Our task is to find the biaxial strain in the (001) plane that brings the density of MnFe2Co2 (Fmmm) to 8.653 g/cm³, within 0.020 g/cm³. Each trial is a calculation with PBE, run in VASP. Only a fixed set of settings can be run: -3, -2, -1 and 0 %.

Our first run is at 0 %. It yields 8.426 g/cm³. Here the result is too low. Since stretching a crystal usually lowers its density, we can tell where to look rather than guess. The next run uses -2 %, and it yields 8.653 g/cm³. That value is near enough to the target, so we stop after two runs.